**Search over pressure for the target Grüneisen parameter of ZrC (rock salt)**

Objective: find the pressure at which the Grüneisen parameter of ZrC (rock salt) reaches 1.470, within 0.009. Method: PBEsol calculations in VASP. The accessible settings are limited to 0, 4, 8, 12 and 16 GPa.

At 0 GPa, the first result is 1.562. Result of the first run, made at an extreme setting: too high. This leaves settings on one side only. 4 GPa is run next and gives 1.511. Drawing a straight line through the last two points puts the target near 7.2 GPa. The run at 8 GPa, the closest available setting, gives 1.467. This satisfies the tolerance, so no further runs are needed. Total: three runs.

For reference, the runs described above are tabulated here in chronological order.

```
pressure (GPa)  Grüneisen parameter at 300 K
0                                      1.562
4                                      1.511
8                                      1.467
```